### Selecting from crystals that contain chromium by their maximum zone-centre phonon frequency without LO shift

Which of 10 crystals that contain chromium has a maximum zone-centre phonon frequency without LO shift of 742 cm⁻¹, within 20 cm⁻¹? We calculate the maximum zone-centre phonon frequency without LO shift for one candidate at a time with PBEsol in the unnamed plane-wave code.

The table below gives the volume per atom for each candidate, as obtained in earlier calculations.

```
candidate  structure  volume per atom (Å³)
CrW3C2N2        Fmm2                   9.7
Hf8Cr         I4/mmm                  20.3
CrAg2O4         Cmcm                  13.4
Na3CrI6        P-31c                  35.4
ZrTa2CrW2       C2/m                  16.9
TiCrSiC3        P3m1                  11.3
CrBiO3           R32                  12.6
Na3CrCl6       P-31c                  23.9
Zr2Cr2ReW       C2/m                  16.1
Nb2Cr2CN        P4mm                  11.1
```

For crystals that contain chromium, earlier results suggest that the maximum zone-centre phonon frequency without LO shift is mostly lower where the volume per atom is larger. We let this guide the search. We start with Na3CrI6, which gives 229 cm⁻¹. Too low, so we move to a smaller volume per atom and try Hf8Cr (20.3 Å³). Its result is 188 cm⁻¹. With Hf8Cr, the result went away from the target, contrary to the rule of thumb. Clearly the volume per atom is not the whole story, but we continue. To bring the result up, we choose CrW3C2N2, whose volume per atom is smaller at 9.7 Å³. The calculation gives 732 cm⁻¹. Its value matches the target of 742 cm⁻¹ within the tolerance, so this is the crystal the search was meant to find.